## Search over share of Zn replaced by Hg for the transverse speed of sound of ZnSe (wurtzite)

Sought: the share of Zn replaced by Hg that gives ZnSe (wurtzite) a transverse speed of sound of 1.81 km/s ± 0.04 km/s. Method: Stillinger-Weber. Program: LAMMPS. Calculations are available only at 0, 25, 50, 75 and 100 %.

Starting at 75 %, the value obtained is 1.66 km/s. Too low, and with a single point the direction is undetermined. A second run at 100 % yields 1.51 km/s.

By a linear estimate from the two latest runs, the target lies at about 50 %. The run is made at 50 %, the nearest possible setting, and gives 1.80 km/s. This meets the target within the tolerance. No further runs were made.